Sought: a crystal among 15 crystals of space group C2/m with a band gap of 4.6 eV, to within 0.2 eV. Calculations use PBE+D3(BJ) in the unnamed code, one candidate after another. The table lists the volume per atom for each candidate, taken from earlier calculations.

```
candidate    volume per atom (Å³)
HgC2S2N2                     19.9
Al2O3                         9.5
PbS                          26.1
Na                           34.0
H3C2                          9.3
MoS2                         18.3
I                            39.9
HgH4C4N2Cl2                  13.4
NaI4                         40.5
Sb                           28.3
Cs                          120.9
Ga2O3                        10.8
NiO2                         10.2
TiO2                         11.4
Hg                           25.4
```

Earlier results for crystals of space group C2/m show that those with a larger volume per atom mostly have a smaller band gap, and this guides the choice.

Calculated first, Hg gives a band gap of 0.0 eV.

That lies below the target. Choosing a smaller volume per atom leads to H3C2, at 9.3 Å³, which gives 4.7 eV.

Its result matches the target of 4.6 eV within the tolerance, and the search stops after two runs.